## Locating the strain along [001] under uniaxial stress that yields a desired volume per atom for SrCo2P2 (I4/mmm)

Using the chgnet package with CHGNet 0.3.0, we search for the strain along [001] under uniaxial stress that brings the volume per atom of SrCo2P2 (I4/mmm) to 16.609 Å³ within 0.004 Å³. The accessible settings are restricted to -0.8, 0, +0.8 and +1.6 %.

A first calculation at 0 % returns 16.525 Å³.

+1.6 % is chosen next because the value is too low and stretching a crystal usually gives it more volume. This run gives 16.617 Å³.

Between 0 % and +1.6 % the result crosses the target, so the run at +0.8 % follows, giving 16.599 Å³.

Neither +0.8 % nor +1.6 %, which are neighbours in the set of available settings, reaches the target of 16.609 Å³ within the tolerance, although their results lie on opposite sides of it. +1.6 % gives the closest value, 16.617 Å³. A linear estimate places the target at roughly +1.24 %.